**A search of crystals that contain magnesium for a given effective hole mass**

Problem: find one of 16 crystals that contain magnesium with an effective hole mass of 1.5 mₑ, allowing 0.1 mₑ. Calculations use r2SCAN+D3(BJ)-ATM in the unnamed plane-wave code, one candidate at a time. The table lists the band gap of every candidate, taken from earlier calculations.

```
candidate        structure  band gap (eV)
MgZnSiGeP4             I-4          1.573
MgSiO3                C2/m          5.535
MgZn3Se4                Cc          2.212
Mg4Zn3O7              C2/m          3.012
MgCdCl4               C2/m          4.653
MgCdSn2P4              I-4          1.383
MgSe           zinc blende          3.395
MgHfSi2O7               C2          5.546
MgCd3Se4             P-43m          1.606
Mg2Zn2CdSe5           Imm2          2.041
Mg2Zn2CdS5            Imm2          2.700
MgZn4S5               Imm2          2.952
NaMgGaO3              C2/c          3.007
MgCdO2               I-42d          1.688
CaMg2ZnCd2Se6           Cm          2.078
MgGeN2               I-42d          3.240
```

The choice is guided by a trend seen in earlier results for crystals that contain magnesium: a larger band gap mostly comes with a larger effective hole mass.

Start with MgZn4S5. The result is 0.5 mₑ.

The result is below target, so a larger band gap is called for. MgSiO3 has 5.535 eV and comes out at 2.5 mₑ.

A linear estimate based on the last two runs points to a band gap of about 4.244 eV. MgCdCl4, at 4.653 eV, is the nearest remaining choice and gives 1.5 mₑ.

The condition is satisfied, and the search is complete after three runs.